### Finding the biaxial strain in the (0001) plane that gives HfVSe4 (P-3m1) a target maximum atomic spin moment

I look for the biaxial strain in the (0001) plane at which the maximum atomic spin moment of HfVSe4 (P-3m1) comes to 1.13 μB, within 0.01 μB, using PBE+D3(BJ) in VASP. I could only run the calculations at -2, -1, 0, +1 and +2 %.

Starting at -1 %, I get 1.19 μB. That is too high, and from one run I cannot tell which way to go, so I make a second run at +1 %. It gives 1.26 μB. A linear estimate from the last two runs puts the target near -2.7 %, so I run at -2 %, the closest available setting. It gives 1.13 μB. With this, the search is done. The result is within the tolerance, and it took three runs.

I collect the runs from this section in the following table, in chronological order.

```
strain (%)  max. spin moment of an atom (μB)
-1                                      1.19
1                                       1.26
-2                                      1.13
```